**Pressure needed for a given density of states near the Fermi level in Bi (P4/nmm)**

The aim is to find the pressure at which Bi (P4/nmm) has a density of states near the Fermi level of 0.520 states/eV per atom, within 0.004 states/eV per atom. Method: PBE in Quantum ESPRESSO 7.5. The search is limited to 0, 1.5, 3 and 4.5 GPa, as runs at other settings are not possible.

At 0 GPa the result is 0.605 states/eV per atom.

Starting at the extreme setting left a value that is too high. Every remaining setting lies on one side. The next run uses 3 GPa and gives 0.555 states/eV per atom.

The last two results, joined by a straight line, hit the target at about 5.1 GPa. A run at 4.5 GPa, the nearest setting, gives 0.521 states/eV per atom.

The result lies within the tolerance, so no further run is needed.